To see where the change in volume per atom of InCu3O2 (R-3m) comes to −6.130 % within 0.400 %, I varied the pressure and calculated each case with PBEsol in SIESTA 5.4.2. The settings available to me are 2.5, 5, 7.5 and 10 GPa, and nothing in between.

I began with 7.5 GPa, which gave −8.822 %. The result fell short of the target. I needed a second point to find the direction, so I tried 5 GPa. That gave −6.349 %. This meets the target of −6.130 % within the tolerance, and I ended the search after two runs.